The aim is to set the biaxial strain in the (010) plane so that SiGe (Pmma) reaches a mean nearest-neighbour distance of 2.3814 Å, to within 0.0020 Å. Calculations with Tersoff in LAMMPS are used for this. Bear in mind that the runs are limited to -3, -2, -1 and 0 %.

A first calculation at -1 % gives 2.3708 Å. The result so far is too low. Physics gives a guide here: stretching a crystal usually moves its atoms apart. Following it, we choose 0 % and obtain 2.3825 Å. The target is met, so the search finishes.